# Target band gap of ZrHfTi2O8 (Pm) and the corresponding biaxial strain in the (001) plane

A band gap of 3.353 eV, within 0.007 eV, was sought for ZrHfTi2O8 (Pm) by varying the biaxial strain in the (001) plane. All runs were performed with PBE in GPAW. Results can be obtained at -0.8, 0, +0.8 and +1.6 %, and at no other settings.

At +1.6 %, the first calculation yielded 3.215 eV.

With the first run placed at the end of the range and its value found to be too low, the settings on one side were excluded. The calculation at 0 % followed and gave 3.302 eV.

According to a straight line through the two latest results, the target lies at about -0.94 %. At -0.8 %, the nearest possible setting, 3.351 eV was obtained.

This result is within the tolerance, so the search was concluded.